Problem: find the pressure for which the density of W4MoN5 (Cm) equals 14.915 g/cm³ within a tolerance of 0.020 g/cm³. Calculations use PBE in VASP. Consider only 0, 4, 8 and 12 GPa, since runs at any other setting are not possible here.

At 0 GPa, the calculation yields 14.456 g/cm³.

With the value too low, the next setting is chosen on the side indicated by the fact that pressure raises the density. This is 8 GPa, and the result is 14.764 g/cm³.

From the last two runs, a linear estimate gives 11.9 GPa. The run at the nearest setting, 12 GPa, yields 14.909 g/cm³.

This lies within the tolerance, and the search ends.